Target density of AlRu (CsCl type): scan over biaxial strain in the (001) plane

The task was to find the biaxial strain in the (001) plane at which the density of AlRu (CsCl type) reached 8.179 g/cm³, within 0.020 g/cm³. This was answered with calculations using PBEsol in VASP. Runs were limited to -2.4, -1.2, 0, +1.2 and +2.4 %, and the answer was sought among these settings only.

We started at 0 %, which gave 8.066 g/cm³. Because stretching a crystal usually lowers its density, a value that was too low pointed towards -2.4 %. The run at -2.4 % gave 8.267 g/cm³. A linear estimate from the last two runs put the target at about -1.3 %, so we ran at -1.2 %, the closest setting available. It gave 8.168 g/cm³. The value fell within the tolerance around the target of 8.179 g/cm³, which ended the search.